# Which of the crystals of space group Pc has the wanted bulk modulus

The target is a bulk modulus of 223.5 GPa, within 8.0 GPa. There are 13 crystals of space group Pc to choose from. Candidates are calculated one by one, using PET-OMat-S in UPET. Each candidate's mean nearest-neighbour distance comes from an earlier calculation. The table gathers these values.

| candidate | mean nearest-neighbour distance (Å) |
|---|---|
| Zr2TaNbC2N2 | 2.232 |
| AlGaInAs3 | 2.509 |
| Li2AlGaTe4 | 2.683 |
| AlGaAg2Te4 | 2.699 |
| CoNi2PdPt | 2.554 |
| Li2AlGaSe4 | 2.460 |
| CoNiRhRu | 2.517 |
| In4SbAs3 | 2.700 |
| MgAs3P | 2.428 |
| HfSnS4 | 2.560 |
| Ga4SbAs2P | 2.462 |
| ZnCd2WN4 | 2.006 |
| HfWN2O2 | 2.021 |

Among crystals of space group Pc, a larger mean nearest-neighbour distance mostly goes with a lower bulk modulus. Earlier results show this. We use it to pick the next candidate.

First comes Li2AlGaSe4. Its result is 36.3 GPa. This lies below the target. A smaller mean nearest-neighbour distance should help. HfWN2O2 is taken next, with a mean nearest-neighbour distance of 2.021 Å. The result is 226.8 GPa. The value lies within the tolerance. The crystal we wanted has been found.